Ta2Ni3Ru2Si8 (R3m): control of the volume per atom by variation of the biaxial strain in the (0001) plane

The aim is to identify the biaxial strain in the (0001) plane for which the volume per atom of Ta2Ni3Ru2Si8 (R3m) equals 14.660 Å³ to within 0.010 Å³. This is addressed by calculations with Quantum ESPRESSO 7.5 at the PBEsol level. The settings accessible to the calculations are restricted to 0, +0.5, +1 and +1.5 %.

Starting at 0 %, the calculation yields 14.594 Å³.

The last value was found to be too low. This points to the side of +1 %, because stretching a crystal usually gives it more volume, and a value of 14.723 Å³ was obtained with that setting.

Assuming a linear dependence between the last two points, the target would be reached at about +0.51 %. At +0.5 %, the nearest setting available, 14.657 Å³ is obtained.

The result therefore agrees with the target of 14.660 Å³ within the tolerance, so no further runs were made. In total, three runs were required.